To determine at which share of Cu replaced by Ni the volume per atom of CuO (P4_2/mmc) comes to 10.703 Å³ (within 0.050 Å³), we performed a series of r2SCAN calculations with the unnamed plane-wave code. Runs can be carried out only at 0, 25, 50, 75 and 100 %, with no intermediate settings.

Starting at 100 %, we obtain 9.647 Å³. With the first run placed at one end of the range of settings and its result too low, all remaining candidates lie on a single side. Among them, 50 % comes next, and it gives 10.179 Å³. The linear estimate based on the last two runs is about 1 %, and the closest setting that can be used, 0 %, gives 10.731 Å³. Since this is within the tolerance, the search is complete after three runs.

Each of the runs mentioned above appears in the table below, which preserves the order of execution.

```
share replaced (%)  volume per atom (Å³)
100                                9.647
50                                10.179
0                                 10.731
```